Tuning the lattice parameter c of YSc4GaN6 (P4mm) by pressure

At what pressure is the lattice parameter c of YSc4GaN6 (P4mm) equal to 13.50 Å, within 0.01 Å? We answer with PET-MAD-S 1.6 runs in UPET. The available settings are limited to 0, 3, 6 and 9 GPa.

We begin at 0 GPa and obtain 13.78 Å.
The value is too high. We know that pressure usually shortens the lattice parameters, so 3 GPa is the setting to try, and it yields 13.67 Å.
A linear estimate gives about 7.6 GPa. The nearest setting that can be run is 9 GPa. It gives 13.50 Å.
This is within the tolerance, and the search stops here, after three runs.